For 11 crystals of space group R-3c, the aim was to find one with a band gap of 7.2 eV, within 0.2 eV. The band gap was obtained one candidate at a time, with LDA (VWN) in FLEUR MaX-R8.1. The calculations were done on structures that had previously been relaxed with PBE.

For each candidate, the mean atomic mass, which was known beforehand, is given in the following table.

```
candidate  mean atomic mass (u)
Al2O3                     20.39
LaCoO3                    49.17
YAlO3                     32.78
LiBiO3                    52.78
LaRhO3                    57.96
Y2O3                      45.16
LaAlO3                    42.78
InF3                      42.95
TeO3                      43.90
AlF3                      20.99
WO3                       57.96
```

The candidates were chosen with the help of earlier results for crystals of space group R-3c, in which a higher mean atomic mass mostly goes together with a smaller band gap.

The first calculation was done for Y2O3 and gave a band gap of 4.3 eV.

Too low, so the search moved to a lower mean atomic mass, choosing AlF3 at 20.99 u. It gave 7.3 eV.

After two runs, AlF3 was found to meet the target, with 7.3 eV.